Among 10 crystals of space group P2_1/m, we search for one whose Fermi velocity equals 4.1 ×10⁵ m/s to within 0.1 ×10⁵ m/s. Each candidate is calculated in turn with PBE in VASP 6.6.1.

Each candidate's mean atomic mass, known beforehand, appears in the table below.

```
candidate	mean atomic mass (u)
NbW	138
TiMo	72
HfNb	136
TiNi	53
ZrNb	92
TaV	116
WMo	140
TaNb	137
FeCo	57
NbV	72
```

Within crystals of space group P2_1/m, earlier results link a higher mean atomic mass to a higher Fermi velocity in most cases, which offers a guide for the search.

The first candidate is HfNb, and its Fermi velocity comes out as 2.8 ×10⁵ m/s.

Since the value is too low, we move to a crystal with a higher mean atomic mass, namely NbW at 138 u. Its result is 6.1 ×10⁵ m/s.

As the value is too high, the next candidate should have a lower mean atomic mass. For TaNb, with 137 u, the calculation gives 4.1 ×10⁵ m/s.

Since this result falls within the tolerance, this is the crystal that was sought, found after three runs.